Here we search for the biaxial strain in the (11-20) plane at which the density of Ga5InN6 (R3) equals 6.132 g/cm³ to within 0.010 g/cm³, using PBE in VASP 6.6.1. The settings we can compute are limited to -0.8, 0, +0.8 and +1.6 %.

At 0 %, the first run gives 6.100 g/cm³. The value so far is too low. Since stretching a crystal usually lowers its density, the next setting to try is -0.8 %, which gave 6.166 g/cm³. The target of 6.132 g/cm³ lies between the results for -0.8 % and 0 %, which are neighbouring settings, but neither is within the tolerance. The closer one is 0 %, with 6.100 g/cm³. A straight line between the two results reaches the target at about -0.39 %.